This exercise looks for a formation energy of -0.4540 eV/atom, within 0.0200 eV/atom, among 10 crystals that contain indium. Candidates are run one after the other with PBE in VASP. Each candidate's mean atomic mass is already available. The table lists it.

| candidate | mean atomic mass (u) |
|---|---|
| In2Au4Pd3Sb3 (P3m1) | 142 |
| InNi2Bi (Immm) | 110 |
| AlInSbN (R3m) | 69 |
| InCo3Si6 (R-3m) | 46 |
| Er5In11Co6 (Cmmm) | 111 |
| In3Ag2 (P-3m1) | 112 |
| InNi2Sb (Pmn2_1) | 88 |
| ScGa2InN4 (Pmmm) | 44 |
| Sc3InN4 (P2_1/m) | 38 |
| ScGaInN3 (C2/c) | 45 |

Among crystals that contain indium, a higher mean atomic mass has mostly gone with a higher formation energy in earlier results. The search uses this to choose candidates.

We start with Sc3InN4 and obtain a formation energy of -1.3317 eV/atom.

The result falls short of the target. We pick a crystal with a higher mean atomic mass, In3Ag2 at 112 u, and obtain 0.0124 eV/atom.

The last two results, joined by a straight line, point to a mean atomic mass near 86 u. Running InNi2Sb, whose mean atomic mass of 88 u is the nearest among those left, gives -0.1538 eV/atom.

A straight line through the last two results puts the target at a mean atomic mass of about 45 u. Of those left, ScGaInN3 comes nearest (45 u), and it gives -0.4627 eV/atom.

This crystal meets the target of -0.4540 eV/atom, and the search stops here.